## Tuning the mean nearest-neighbour distance of ZrHf3O8 (P-4m2) by biaxial strain in the (100) plane

Task: find the biaxial strain in the (100) plane at which ZrHf3O8 (P-4m2) has a mean nearest-neighbour distance of 2.054 Å (tolerance 0.001 Å). Calculations are run with PBEsol in Quantum ESPRESSO 7.5. Calculations can be carried out at 0, +1, +2 and +3 % and at no other settings.

The search begins at 0 %, which gives 2.069 Å.

Since the first run, at the outermost setting, came out too high, the search is confined to the settings on one side of it. The next run, at +2 %, gave 2.059 Å.

By a straight line through the two latest results, the target lies at about +3.0 %. The run at +3 %, nearest to it, gives 2.054 Å.

The value is within the tolerance, and the search was stopped here, after three runs.